**Crystals of space group P4mm that contain silicon screened for Fermi velocity**

Which of 12 crystals of space group P4mm that contain silicon has a Fermi velocity of 2.797 ×10⁵ m/s, within 0.100 ×10⁵ m/s? The Fermi velocity is calculated with PBEsol in GPAW, one candidate at a time. Each candidate's mean atomic mass is already available. The table shows it:

```
candidate  mean atomic mass (u)
IrRuSiGe                  98.50
CoPtSi2                   77.55
PtRuSiGe                  99.22
PtIrSiGe                 122.00
NiPdSi2                   55.32
CoRuSiGe                  65.18
NiIrSiGe                  87.91
Pt2SiGe                  122.72
CdCoIrSi                  97.91
CoRuSi2                   54.04
CoPdSi2                   55.38
CoNiSiGe                  54.59
```

The choice is guided by earlier results. For crystals of space group P4mm that contain silicon, a higher mean atomic mass mostly means a higher Fermi velocity.

First comes Pt2SiGe. The calculated Fermi velocity is 7.896 ×10⁵ m/s. Too high. Next comes CoRuSi2, whose mean atomic mass is lower at 54.04 u. Its result is 2.732 ×10⁵ m/s. Its result meets the target of 2.797 ×10⁵ m/s. This crystal is the answer.